Among 10 crystals of space group C2, we seek one whose band gap is 3.226 eV within 0.100 eV, calculating candidates one by one with PBEsol in Quantum ESPRESSO 7.5. Earlier calculations provide the formation energy of all candidates, as summarized below.

| candidate | formation energy (eV/atom) |
|---|---|
| ZnSiSbAs | −0.0273 |
| ZrTi2NbSi6Ge2 | −0.6110 |
| ZrSnSe2S2 | −0.6548 |
| Ti4Si7Ge | −0.6445 |
| In5Sb2AsN2 | 0.0504 |
| ScGa2InB4N8 | −0.7743 |
| AuAsP2Se7 | 0.0832 |
| ZnCrSi | 0.0341 |
| TaNb3Ga4O16 | −2.4364 |
| ZrTaSi2Ge2 | −0.5227 |

Among crystals of space group C2, a higher formation energy mostly goes with a smaller band gap, according to earlier results. The search uses this trend to pick the next candidate.

For ScGa2InB4N8, the first candidate, the result is 2.486 eV. The value is too low, which points to a lower formation energy. The next candidate, TaNb3Ga4O16 at −2.4364 eV/atom, gives 3.165 eV. This crystal meets the target of 3.226 eV, so the search ends after two runs.